# Screening crystals with the wurtzite structure for a target bulk modulus

Goal: find which of 8 crystals with the wurtzite structure has a bulk modulus of 140.2 GPa, within 6.0 GPa. We calculate the bulk modulus one candidate at a time with SevenNet-0+D3(BJ) in SevenNet.

Below, the table gives each candidate with its mean nearest-neighbour distance from earlier calculations.

<table>
<tr><th>candidate</th><th>mean nearest-neighbour distance (Å)</th></tr>
<tr><td>CdS</td><td>2.5422</td></tr>
<tr><td>AlN</td><td>1.8876</td></tr>
<tr><td>MgTe</td><td>2.7777</td></tr>
<tr><td>GaN</td><td>1.9527</td></tr>
<tr><td>CdTe</td><td>2.8264</td></tr>
<tr><td>ZnO</td><td>1.9892</td></tr>
<tr><td>InN</td><td>2.1671</td></tr>
<tr><td>ZnSe</td><td>2.4539</td></tr>
</table>

For crystals with the wurtzite structure, earlier results link a larger mean nearest-neighbour distance to a lower bulk modulus in most cases. That guides which candidate comes next. CdS goes first, with a bulk modulus of 59.0 GPa. Below target, so a smaller mean nearest-neighbour distance is next: ZnO (1.9892 Å) gives 140.1 GPa. This crystal is the one the search looks for, so it stops here.